# Crystals of space group R3m: looking for a suitable effective electron mass

To find a crystal with an effective electron mass of 0.388 mₑ (within 0.020 mₑ) among 12 crystals of space group R3m, I ran PBE calculations in Quantum ESPRESSO, one candidate after another.

For each candidate, the minimum direct gap is known from earlier work, and I've listed it below.

| candidate | minimum direct gap (eV) |
|---|---|
| BaSrSO | 2.54 |
| ScZn3InO6 | 1.31 |
| Zn3Cd5SeS7 | 1.04 |
| Ga7As6P | 0.30 |
| Zn4Te3Se | 0.61 |
| ZrAlAg2BO6 | 1.02 |
| Zn7SeS6 | 1.45 |
| SrCaTeS | 2.27 |
| CsLiTa2O6 | 2.98 |
| Al5As4P | 1.86 |
| Pb2SeS | 1.22 |
| Si4PbC5 | 1.00 |

Within crystals of space group R3m, earlier results point to a larger effective electron mass for those with a larger minimum direct gap in most cases, so I used that as a guide. First up was Zn7SeS6, at 0.156 mₑ. Too low, so I moved to a crystal with a larger minimum direct gap, namely Al5As4P (1.86 eV), which gave 0.332 mₑ. A linear estimate based on the last two runs points to a minimum direct gap of about 1.99 eV, so I took SrCaTeS, whose minimum direct gap of 2.27 eV is the nearest remaining. It gave 0.392 mₑ. So this is the crystal in question, and the search ended after three runs.